### Adjusting share of Ge replaced by Si to reach a target volume per atom for MgGeSe3 (R3c)

At which share of Ge replaced by Si does the volume per atom of MgGeSe3 (R3c) come to 21.97 Å³ within 0.07 Å³? This was determined from a series of PBEsol calculations performed with Quantum ESPRESSO. Runs are available at 0, 25, 50, 75 and 100 % and at no other settings.

The initial setting of 100 % results in 20.98 Å³. An undershoot at the very first run, which used the outermost setting, leaves a single direction open. Moving one step in that direction, to 50 %, gives 21.67 Å³. A linear estimate based on the last two points places the target near 28 %. We therefore ran at 25 %, the closest setting available, and obtained 22.01 Å³. This meets the target within the tolerance, and the search is therefore complete.